The aim is to find the pressure that gives TaMoN2 (P-6m2) a volume per atom of 10.28 Å³, to within 0.01 Å³. We run calculations with PBE in GPAW 26.7.0 to find it. The runs are limited to 0, 2, 4 and 6 GPa.

At 0 GPa, the first run gives 10.47 Å³. It is known that pressure lowers the volume per atom. The current value is too high, so the next setting was 2 GPa. This run gave 10.41 Å³.

We draw a straight line through the last two results. It meets the target at about 6.3 GPa. So we run at 6 GPa, the closest available setting, and get 10.29 Å³. This is within the tolerance, and the search is finished.